### Tuning the volume per atom of SnGeSiC (Cm) through the share of Ge replaced by Pb

For SnGeSiC (Cm), where does the volume per atom hit 18.97 Å³, to within 0.20 Å³, as we vary the share of Ge replaced by Pb? We find out with PBE in CP2K 2026.2. Now, runs can be done at 0, 33.3, 66.7 and 100 %, but not at any other setting.

Our opening run at 66.7 % yields 22.30 Å³. That is too high, and from a single run we can't tell which way to move, so the second run goes at 100 %. It gives 23.23 Å³. That step went the wrong way, so the next run is at 33.3 % on the other side, giving 20.57 Å³. Since the last step went the right way without reaching the target, 0 % is next, and it gives 18.98 Å³. That is within the tolerance of the target, so the search stops here.